## Finding the strain along [110] under uniaxial stress at which CdTe (zinc blende) reaches a given volume per atom

Using PBEsol in VASP, we search for the strain along [110] under uniaxial stress at which the volume per atom of CdTe (zinc blende) lies within 0.02 Å³ of 34.32 Å³. Runs are available only at -1.6, -0.8, 0, +0.8 and +1.6 %, and no intermediate settings may be used.

Starting at 0 %, we find 34.22 Å³. At this stage the value is too low. It is known that stretching a crystal usually gives it more volume, and so the setting +0.8 % should bring the value closer to the target. The run gives 34.31 Å³. The result lies within the tolerance, and the search for 34.32 Å³ is complete after two runs.